Search over pressure for NiPtSi (half-Heusler): the density should come to 10.73 g/cm³ within 0.06 g/cm³. Calculations: PBE, VASP 6.6.1. Runs are limited to 0, 5, 10, 15 and 20 GPa.

The first run, at 10 GPa, gives 11.14 g/cm³. The value so far is too high. Since pressure raises the density, the next setting is 5 GPa, which gives 10.87 g/cm³.

The last step moved toward the target but fell short, so 0 GPa is next. It gives 10.58 g/cm³. The target of 10.73 g/cm³ falls between the results of two adjacent settings, 0 GPa and 5 GPa. Both miss the tolerance, so the search stops without a match. The best available is 5 GPa at 10.87 g/cm³. A linear estimate places the target at about 2.6 GPa.